Which of 11 crystals that contain lead has a maximum zone-centre phonon frequency without LO shift of 610 cm⁻¹, within 20 cm⁻¹, is determined by calculating the maximum zone-centre phonon frequency without LO shift of one candidate at a time with PBE in the unnamed code.

The candidates and their volume per atom, known from earlier calculations, are as follows.

```
candidate           volume per atom (Å³)
ZnPbTeSe (P3m1)                     33.7
RhPb (NiAs type)                    21.3
SrGe2PbO6 (P4/mmm)                  11.6
BaNb2PbO6 (P4/mmm)                  13.8
Cd2PbSe2S (I-4m2)                   31.7
SiPb3 (R3m)                         37.3
Ba2PbBiS6 (C2/m)                    28.7
Pb3Bi2 (P-3m1)                      36.6
NbSnPb2O6 (P4/mmm)                  14.1
Pb4Te2SeS (P2/m)                    31.8
Li7Pb2 (Cmmm)                       18.7
```

Within crystals that contain lead, earlier results associate a larger volume per atom mostly with a lower maximum zone-centre phonon frequency without LO shift, which guides the choice. The search begins with Pb4Te2SeS, which gives 148 cm⁻¹. This is below the target, so a crystal with a smaller volume per atom is taken next: SrGe2PbO6, with a volume per atom of 11.6 Å³. It gives 635 cm⁻¹. A straight line through the last two results places the target at a volume per atom of about 12.6 Å³. Of the remaining candidates, BaNb2PbO6 comes closest, at 13.8 Å³, and gives 599 cm⁻¹. This meets the target within the tolerance, and the crystal sought is thus identified.